Worked exercise: from a list of 11 crystals of space group P-4m2 that contain phosphorus, identify one with an estimated Vickers hardness of 8.3 GPa, give or take 0.2 GPa. The calculations use PET-OMAD-S in UPET and are done one by one. The table below gives the bulk modulus of each candidate, taken from earlier calculations.

| candidate | bulk modulus (GPa) |
|---|---|
| B2PN | 223.4 |
| AlInP2 | 73.5 |
| Al2PN | 122.9 |
| In2PN | 91.0 |
| Ga2AsP | 71.4 |
| Ga3InB2P6 | 97.8 |
| GaIn3As2P2 | 61.8 |
| InBP2 | 99.8 |
| Al2SbP | 65.0 |
| Al4AsP3 | 78.9 |
| Ga2PN | 114.3 |

Among crystals of space group P-4m2 that contain phosphorus, a higher bulk modulus has mostly gone with a higher estimated Vickers hardness in earlier results, and this guides which candidate to try. The first candidate is Ga2PN, whose estimated Vickers hardness comes out at 9.8 GPa. To bring the value down, we move to InBP2, whose bulk modulus of 99.8 GPa is lower. Its result is 8.3 GPa. So this is the crystal we were seeking, and no further candidates need be examined.